# Finding the strain along [001] under uniaxial stress at which Ag2GeO2 (C2/c) reaches a given minimum direct gap

The question is this. At which strain along [001] under uniaxial stress does the minimum direct gap of Ag2GeO2 (C2/c) reach 1.45 eV, within 0.01 eV? Calculations with PBEsol in VASP will answer it. Only the settings 0, +1, +2 and +3 % can be computed. Values between them are not available.

The search starts at 0 %, which gives 1.39 eV. The value from the first run is too low. That run used the outermost setting, so nothing lies further in that direction. We therefore turn to +1 %, and obtain 1.45 eV. The result is close enough to 1.45 eV. The search is complete after two runs.